## Picking one of the crystals of space group Pmm2 by its shear modulus

Which of these 12 crystals of space group Pmm2 has a shear modulus of 168.07 GPa, within 3.00 GPa? To answer that, the candidates were calculated one at a time with MACE-MPA-0+D3(BJ) in MACE.

The table below lists the volume per atom for each candidate, as known from earlier calculations.

```json
[
  {"candidate": "BaZr2PbO6", "volume per atom (Å³)": 15.073},
  {"candidate": "ZrHfSeO3", "volume per atom (Å³)": 16.055},
  {"candidate": "Al4As3P", "volume per atom (Å³)": 22.057},
  {"candidate": "Al2In2As3P", "volume per atom (Å³)": 24.749},
  {"candidate": "ZnCdHg2Te4", "volume per atom (Å³)": 33.434},
  {"candidate": "Ga2In2Sb3As", "volume per atom (Å³)": 30.120},
  {"candidate": "LiInSn2O6", "volume per atom (Å³)": 13.940},
  {"candidate": "TaNb3N4", "volume per atom (Å³)": 10.758},
  {"candidate": "Al2Ga4Sb3P3", "volume per atom (Å³)": 24.027},
  {"candidate": "BaHf2PbO6", "volume per atom (Å³)": 14.520},
  {"candidate": "Cd4Hg4Te6SeS", "volume per atom (Å³)": 33.106},
  {"candidate": "BaSn2PbO6", "volume per atom (Å³)": 14.219}
]
```

Among crystals of space group Pmm2, a larger volume per atom has mostly gone with a lower shear modulus in earlier results. I used that to guide the choice.

1. For the first run I took LiInSn2O6, and the result is 24.76 GPa.
2. That is too low, so the next candidate should have a smaller volume per atom: TaNb3N4, with a volume per atom of 10.758 Å³. It gives 170.04 GPa.

This crystal is the answer, since its result is within the tolerance of the target.